At what biaxial strain in its plane does the work function of YCl (single layer) reach 4.68 eV, within 0.01 eV? We answer this with PBE calculations in PySCF. All structures used here were relaxed beforehand with PBEsol. Runs are limited to -1.2, 0, +1.2 and +2.4 %, and no intermediate settings are available.

Starting at 0 %, we obtain 4.86 eV. Because this is above the target and one run cannot show the trend, a second run at +2.4 % is needed. It yields 4.68 eV. This agrees with the target of 4.68 eV within the tolerance, and the search ends after two runs.